At which strain along [001] under uniaxial stress does the density of ZrO2 (Pca2_1) reach 6.001 g/cm³, within 0.008 g/cm³? Calculations with rigid-ion Morse in LAMMPS answer this. We can compute the crystal only at -1.2, 0, +1.2 and +2.4 %.

Starting at 0 %, we get 5.976 g/cm³.

The value so far is too low. Since stretching a crystal usually lowers its density, the next run moves to −1.2 %, which gives 6.017 g/cm³. No setting meets the target. The neighbours −1.2 % and 0 % bracket 6.001 g/cm³, but both miss it by more than the tolerance allows. Of the two, −1.2 % comes closest with 6.017 g/cm³, and a straight line between them crosses the target near −0.7 %.